At what biaxial strain in the (0001) plane does the density of ZrTiN2 (R-3m) come to 6.64 g/cm³? A result within 0.02 g/cm³ is accepted, and each run is made with PBEsol in SIESTA. The settings at which a calculation may be performed are restricted to -1.5, 0, +1.5 and +3 %.

The first run, at +1.5 %, gives 6.42 g/cm³. The next setting is fixed by the observation that stretching a crystal usually lowers its density. As the present value is too low, the run is made at 0 %. It gives 6.53 g/cm³. The linear estimate from the last two runs is about −1.5 %. Since −1.5 % is the nearest available setting, it is chosen, and it gives 6.65 g/cm³. Since this lies within the tolerance, no further run is needed.